Among 13 films that contain silver, one with a surface energy of 0.940 J/m², within 0.030 J/m², is to be found. Candidates are calculated one by one with EAM in LAMMPS. From earlier calculations we already know the mean nearest-neighbour distance of every candidate. These values are collected in the following table.

```
candidate      crystal structure    film  mean nearest-neighbour distance (Å)
Ag3Au2(10-11)               R-3m   9.9 Å                                2.775
AgAu5(110)                  C2/m   8.2 Å                                2.713
MgAg2(110)                  C2/m   8.9 Å                                2.841
AgAu3(010)                  C2/m   5.7 Å                                2.718
Ag2Pt3(001)                 C2/m   9.0 Å                                2.718
NiAg3(111)            Cu3Au type   4.6 Å                                2.655
Al2CuAg2(010)               Immm   7.8 Å                                2.755
AgAu2Pt3(010)               Amm2   6.9 Å                                2.650
AgAu(101)                 P4/mmm   7.0 Å                                2.776
Ag3Pd(100)                  Pnnm   5.0 Å                                2.766
NiCu4Ag(010)                  Cm   7.4 Å                                2.530
AlCoAg(11-20)               P3m1   4.2 Å                                2.572
Ag2Au(0001)            CdI2 type  14.5 Å                                2.853
```

We can be guided by a trend seen before in films that contain silver: those with a larger mean nearest-neighbour distance mostly have a lower surface energy.

1. We start with Ag2Pt3(001). The calculation gives 1.480 J/m².
2. This is too high, so we turn to a crystal with a larger mean nearest-neighbour distance: Ag2Au(0001), with 2.853 Å. It gives 0.783 J/m².
3. A straight line through the last two results puts the target at a mean nearest-neighbour distance of about 2.823 Å. Of the remaining crystals, MgAg2(110) comes nearest (2.841 Å), and it gives 0.803 J/m².
4. We are below the target, so we move to AgAu(101), with a smaller mean nearest-neighbour distance of 2.776 Å. Its result is 0.952 J/m².

Since this crystal meets the target, the search is finished after four runs.